Among 12 crystals that contain niobium, we look for a band gap of 3.511 eV within 0.100 eV. Candidates are run one after another with vdW-DF2 in SIESTA 5.4.2. All crystal structures used here come from an earlier relaxation with PBE.

Each candidate's mean atomic mass is known beforehand and given below.

\begin{tabular}{lr}
\hline
candidate & mean atomic mass (u) \\
\hline
K2TaNbO6 (P4mm) & 44.8 \\
LaNbO4 (P-4m2) & 49.3 \\
NbVN2 (P6\_3/mmc) & 43.0 \\
TaNbP2 (P-6m2) & 84.0 \\
Na2TaNbO6 (P4mm) & 41.6 \\
Zr2NbN3 (I4/mmm) & 52.9 \\
LiNbO3 (R-3) & 29.6 \\
Nb2WC3 (P-3m1) & 67.6 \\
YNbO4 (P-4m2) & 41.0 \\
TaNbC2 (P-6m2) & 74.5 \\
KLaNb2O6 (P4/mmm) & 46.0 \\
Ba2NbInO6 (P4/mmm) & 57.8 \\
\hline
\end{tabular}

Earlier results for crystals that contain niobium show that those with a higher mean atomic mass mostly have a smaller band gap. This guides the choice of candidates.

We start with NbVN2, which gives 0.000 eV.

With the result too low, we turn to LiNbO3 (R-3), which has a lower mean atomic mass (29.6 u). Result: 3.862 eV.

The value lies above the target. Next is YNbO4, whose mean atomic mass of 41.0 u is higher, and it gives 1.658 eV.

Of all the crystals tried in three runs, LiNbO3 (R-3) came closest, at 3.862 eV. The results and the rule guiding the search point to a mean atomic mass between 29.6 u and 41.0 u for the wanted crystal, yet no untried candidate lies in that window, so the search stops without a match.